# Search over biaxial strain in the (010) plane for a specified minimum direct gap of NaLaZr2O6 (Pmma)

At what biaxial strain in the (010) plane does NaLaZr2O6 (Pmma) have a minimum direct gap of 4.046 eV, within 0.008 eV? This is determined by calculation, using r2SCAN in VASP 6.6.1. For this study, calculations are possible at 0, +1.2, +2.4 and +3.6 % and at no other setting.

A first calculation at 0 % yields 4.197 eV. Because the first setting was at the edge of the range and its value was too high, the remaining settings all lie in one direction. +2.4 % follows and returns 4.091 eV. A straight line through the last two runs reaches the target at about +3.4 %. The nearest available setting is +3.6 %, which gives 4.046 eV. This meets the target of 4.046 eV within tolerance. The search is complete after three runs.